The goal: among 13 point defects in crystals that contain sulfur, find a change in volume per atom of -0.9 %. Within 0.2 % is fine. The change in volume per atom comes from HSE06, run in the unnamed code, candidate by candidate. We already know the distance to the site's neighbours of each candidate from earlier calculations. Here they are.

```
candidate     crystal structure                      defect  mean distance to neighbours (Å)
In4CdP4S                    R3m  Ge-doped, cell of 40 atoms                           2.4424
In2S3                      R-3c   I-doped, cell of 30 atoms                           3.1778
SnS2                      Fd-3m  Ge-doped, cell of 48 atoms                           2.4302
InS                        Pnnm                    6.25% Te                           2.8212
MgCd5S6                    P3m1  As-doped, cell of 36 atoms                           2.6033
AgCSN                      Pnnm                      25% Se                           1.8139
ZnAlPS                      R3m   B-doped, cell of 64 atoms                           2.0266
Ag2HgSiSe2S2                 C2   O-doped, cell of 32 atoms                           1.5835
ZnS                    wurtzite  Bi-doped, cell of 36 atoms                           2.7548
ScZrAgS4                   Imma  Cl-doped, cell of 28 atoms                           2.7670
Ag2GeTeS2                  Imm2                      10% Cd                           2.6407
Cu2ZnSnS4                 I-42m  Ti-doped, cell of 40 atoms                           2.2885
In2Ag2Se3S                   C2  Zn-doped, cell of 32 atoms                           2.4465
```

Here is a useful trend. Among point defects in crystals that contain sulfur, when the distance to the site's neighbours is larger, the change in volume per atom is mostly larger too. Earlier results show this. We follow it. Start with Cl-doped ScZrAgS4. It comes out at 0.3 %. Too high. So next we want a smaller distance to the site's neighbours. That's Ge-doped In4CdP4S, at 2.4424 Å. It gives -0.5 %. Put a straight line through the last two results. It puts the target at a distance to the site's neighbours of about 2.2801 Å. Of those left, Ti-doped Cu2ZnSnS4 comes closest, at 2.2885 Å. It gives -1.0 %. That matches -0.9 %. This is the one. It took three runs.